The task is to find the strain along [111] under uniaxial stress at which GaSb (zinc blende) has a phonon-limited electron mobility at 300 K along the stress of 38004.4 cm²/(V s), within 300.0 cm²/(V s), using PBEsol in Quantum ESPRESSO 7.5. For the mobility, the bands were fitted to HSE06 in VASP, and the electron–phonon couplings come from a GGA in Quantum ESPRESSO. Calculations are available only at 0, +0.75, +1.5 and +2.25 %.

Starting at 0 %, the value is 34225.6 cm²/(V s). Too low at the end of the range: the first run leaves only one side to search. Running +1.5 % next gives 37901.8 cm²/(V s). That is close enough to 38004.4 cm²/(V s). The search needed two runs in all.